The target is a minimum optical phonon frequency of 31.9 cm⁻¹, within 3.0 cm⁻¹, among 11 crystals of space group R3m. The minimum optical phonon frequency is obtained for one candidate at a time from PET-OMat-S calculations in UPET. The table below gives, for each candidate, the bulk modulus from earlier calculations.

| candidate | bulk modulus (GPa) |
|---|---|
| TiNi9Mo2 | 208.51 |
| B4SbAsP2 | 129.45 |
| YGaN2 | 113.54 |
| HfVN2 | 175.85 |
| Y3Sc3AlN7 | 174.37 |
| MoSiC2 | 201.74 |
| AlCu3Pt | 150.24 |
| ZnCdTe2 | 37.27 |
| GdYPt2Bi2 | 83.82 |
| Zr2Hf3CN4 | 241.66 |
| AlNiCu3 | 140.80 |

The choice is guided by earlier results for crystals of space group R3m, in which those with a higher bulk modulus mostly also have a higher minimum optical phonon frequency.

Starting with GdYPt2Bi2, the calculation gives a minimum optical phonon frequency of 55.3 cm⁻¹. This is too high, so a crystal with a lower bulk modulus is taken next: ZnCdTe2, whose bulk modulus is 37.27 GPa. It gives 33.1 cm⁻¹. This crystal is therefore the one sought, and the search ends.